Which of 14 crystals that contain tungsten has a formation energy of -2.50 eV/atom, within 0.10 eV/atom? The formation energy is calculated with PBEsol in CP2K, one candidate at a time.

For each candidate, the mean nearest-neighbour distance from earlier calculations is:

```
candidate	mean nearest-neighbour distance (Å)
CuPtW2 (Pmm2)	2.68
TaWN2 (Imm2)	2.18
W2C (Pnnm)	2.10
TiW2MoSi8 (Cmmm)	2.61
TiWO4 (Cmmm)	1.97
RbWO3 (cubic perovskite)	2.14
Nb2WCN2 (Pm)	2.09
Ru3WO8 (Cmmm)	1.93
KWO3 (cubic perovskite)	2.12
ZrHf2WN4 (P2/m)	2.21
NbCr2WN2 (P4/nmm)	2.05
W2SiGe (P-6m2)	2.52
TiWO5 (Pmm2)	1.81
Hf2WSnS8 (C2/m)	2.46
```

Among crystals that contain tungsten, those with a larger mean nearest-neighbour distance have mostly had a higher formation energy in earlier results, and the search uses this.

The first candidate is TaWN2, with a formation energy of -0.95 eV/atom. Too high. Next is a crystal with a smaller mean nearest-neighbour distance: TiWO5, at 1.81 Å. It gives -2.53 eV/atom. This is within the tolerance, and the search stops at this crystal after two runs.